At which pressure does the lattice parameter a of MgSnO2 (P4mm) come to 3.800 Å, within 0.005 Å? Calculations with r2SCAN+D3(BJ) in VASP answer this. Only the settings 0, 2, 4, 6 and 8 GPa can be run.

Starting at 0 GPa, the calculation gives 3.815 Å. Status: too high. Because pressure usually shortens the lattice parameters, the search moves to 4 GPa, which yields 3.772 Å. The last two runs, joined by a straight line, give an estimate of about 1.4 GPa. The next run is at 2 GPa, the nearest setting available, and gives 3.790 Å. The results for the adjacent settings 0 GPa and 2 GPa enclose 3.800 Å, yet each lies outside the tolerance. The closest result belongs to 2 GPa and amounts to 3.790 Å. Joining the two results by a straight line gives an estimate of about 1.2 GPa for the target.

The following table records each run described above, in the order performed.

| pressure (GPa) | a (Å) |
|---|---|
| 0 | 3.815 |
| 4 | 3.772 |
| 2 | 3.790 |